## Biaxial strain in the (001) plane needed to reach a target mean nearest-neighbour distance in Si (diamond)

For Si (diamond), the question is which biaxial strain in the (001) plane gives a mean nearest-neighbour distance of 2.3487 Å, within 0.0010 Å. Calculations with spline MEAM, run in LAMMPS 22 Jul 2025, are used to answer it. For this question, results exist at -1, 0, +1 and +2 % only.

The first run, at 0 %, gives 2.3518 Å. Because stretching a crystal usually moves its atoms apart, a result that is too high tells us which side to search on. The next run uses -1 % and gives 2.3446 Å. The search ends without a match. Settings -1 % and 0 % sit next to each other and their results enclose 2.3487 Å, yet both fall outside the tolerance. The best available choice is 0 %, giving 2.3518 Å, and a straight line between the two results would reach the target near -0.4 %.